Calculations with r2SCAN in the unnamed code serve to locate the shear strain between [11-20] and [0001] at which CdS (wurtzite) reaches a band gap of 1.617 eV, within 0.005 eV. Only the settings 0, +2.25, +4.5 and +6.75 % were available for the runs.

Starting at 0 %, the calculation gives 1.633 eV. A value above the target came from the very first run, which used an extreme setting. Only the settings on the opposite side are left, and +4.5 % is tried next, giving 1.568 eV. Since the results at 0 % and +4.5 % bracket the target, +2.25 % is tried next and gives 1.608 eV. No available setting reaches the target of 1.617 eV within the tolerance. It lies between the results for the neighbouring settings 0 % and +2.25 %, but neither comes close enough. The closest is +2.25 %, with 1.608 eV, and a straight line between the two results reaches 1.617 eV at about +1.4 %.